Question: which of 13 crystals that contain hafnium has a formation energy of -1.42 eV/atom, within 0.10 eV/atom? The formation energy is calculated for one candidate at a time with PBEsol in VASP 6.6.1.

Each candidate's mean atomic mass is already available:

\begin{tabular}{lrr}
\hline
candidate & structure & mean atomic mass (u) \\
\hline
Hf2V & P-6m2 & 136.0 \\
SrMgHfTiO6 & Pmmm & 43.4 \\
Hf3Cr2Al3 & P6\_3/mcm & 90.1 \\
HfFe2O4 & spinel & 50.6 \\
Zr2HfNb2N5 & R3m & 61.7 \\
Li3Hf2Ir3B & R3m & 107.3 \\
Hf3TiC3N & R3m & 79.2 \\
HfSO & P2\_13 & 75.5 \\
Hf2NbSiC4 & P3m1 & 65.8 \\
BaHfSb2O8 & P-3m1 & 57.3 \\
HfWSnC & R3m & 123.3 \\
Zr3HfO8 & Pmmm & 48.3 \\
HfW2GeO10 & Pmm2 & 55.6 \\
\hline
\end{tabular}

Earlier results for crystals that contain hafnium show that a higher mean atomic mass mostly goes with a higher formation energy. This guides the choice of the next candidate.

The first candidate, Li3Hf2Ir3B, gives -0.40 eV/atom. The result is too high. The next candidate is Hf3TiC3N, with a lower mean atomic mass of 79.2 u. It gives -1.25 eV/atom. Linear estimate from the last two results: mean atomic mass about 73.6 u. Closest remaining candidate HfSO (75.5 u) gives -2.67 eV/atom. No crystal found. The results and the search rule place the mean atomic mass of the wanted crystal between 75.5 u and 79.2 u. None of the remaining untried candidates lies in that interval. Nearest value: -1.25 eV/atom, for Hf3TiC3N.